The question here is which of 14 crystals that contain molybdenum has an elastic constant C13 of 163 GPa, to within 10 GPa. We calculate the elastic constant C13 for one candidate at a time with CHGNet 0.3.0 in the chgnet package. Earlier calculations provide the mean nearest-neighbour distance for every candidate, shown here.

```
candidate,structure,mean nearest-neighbour distance (Å)
MgMoPb2O6,I4/m,2.1049
Ta3Mo,P4/mmm,2.8391
CsYWMoO8,P3m1,1.9681
WMoO6,P4/mmm,1.9248
MoTe2O9,P4/mmm,1.9200
Ru3Mo,Cu3Au type,2.7287
InAgMo2O8,I-4,1.9111
W3Mo,P4/mmm,2.7570
MoSi2,P6_222,2.5747
Ga2MoO6,P4_2/mnm,1.9576
Al2MoO6,P4_2/mnm,1.9234
MoO3,P4/nmm,1.8257
CsScMo2O8,P-3m1,1.9486
MoTeO6,P4/mmm,1.9188
```

Earlier results for crystals that contain molybdenum show that those with a larger mean nearest-neighbour distance mostly have a higher elastic constant C13, which guides the choice. We start with MoTe2O9, which gives 16 GPa. Since the value is too low, a crystal with a larger mean nearest-neighbour distance comes next. That is MoSi2, at 2.5747 Å, and it yields 150 GPa. The linear estimate from the last two results is a mean nearest-neighbour distance of about 2.6382 Å. The closest remaining candidate is Ru3Mo, at 2.7287 Å, which gives 259 GPa. The results gathered so far, together with the search rule, narrow the mean nearest-neighbour distance of the wanted crystal to between 2.5747 Å and 2.7287 Å. As there are no untried candidates in that range, the search ends here. The closest we got was MoSi2's value of 150 GPa.